Target: density of WTeO6 (Cmmm) equal to 5.669 g/cm³, within 0.020 g/cm³. The biaxial strain in the (100) plane needed is found from PET-MAD-S 1.6 calculations in UPET. Only the settings -1.6, -0.8, 0, +0.8 and +1.6 % are available for calculation.

The first run is made at -0.8 %. Result: 5.829 g/cm³.
Result so far: too high. It is known that stretching a crystal usually lowers its density. Accordingly, +0.8 % was run next and gave 5.671 g/cm³.
The value is within the tolerance, and the search was stopped here, after two runs.